### Picking out a crystal of wanted maximum zone-centre phonon frequency without LO shift from crystals of space group P3m1

The goal is a maximum zone-centre phonon frequency without LO shift of 640 cm⁻¹, within 20 cm⁻¹, among 12 crystals of space group P3m1. Each candidate is calculated in turn, using PBEsol in the unnamed plane-wave code. Earlier calculations give the bulk modulus of each candidate, listed below.

```json
[
  {"candidate": "Al2Ga4Sb3P3", "bulk modulus (GPa)": 62.83},
  {"candidate": "Hf2WCN2", "bulk modulus (GPa)": 291.04},
  {"candidate": "Ti3VAl2N2", "bulk modulus (GPa)": 171.15},
  {"candidate": "TaGaN2", "bulk modulus (GPa)": 198.08},
  {"candidate": "AlIn5Sb3As3", "bulk modulus (GPa)": 49.48},
  {"candidate": "NiAuPdSn", "bulk modulus (GPa)": 124.30},
  {"candidate": "TaVGe", "bulk modulus (GPa)": 166.96},
  {"candidate": "ZnHgS2", "bulk modulus (GPa)": 66.67},
  {"candidate": "Zr2HfC2N", "bulk modulus (GPa)": 249.55},
  {"candidate": "Mg2Zn2TeS3", "bulk modulus (GPa)": 57.09},
  {"candidate": "AlCuIr2", "bulk modulus (GPa)": 239.81},
  {"candidate": "Ta2V2CN", "bulk modulus (GPa)": 254.79}
]
```

The choice is guided by earlier results for crystals of space group P3m1: where the bulk modulus is higher, the maximum zone-centre phonon frequency without LO shift is mostly higher as well.

For TaGaN2, the first candidate, the result is 609 cm⁻¹. Since the result falls short, the next pick has a higher bulk modulus: AlCuIr2 at 239.81 GPa, yielding 345 cm⁻¹. With AlCuIr2, the value moved away from the target despite the rule of thumb. Since bulk modulus does not settle it alone, the search continues. With the result too low, we turn to Ta2V2CN, which has a higher bulk modulus (254.79 GPa). Result: 676 cm⁻¹. A straight line through the last two results puts the target at a bulk modulus of about 253.16 GPa. Of the candidates left, Zr2HfC2N comes nearest with 249.55 GPa, and it gives 638 cm⁻¹. That matches the target of 640 cm⁻¹, and the search among crystals stops here.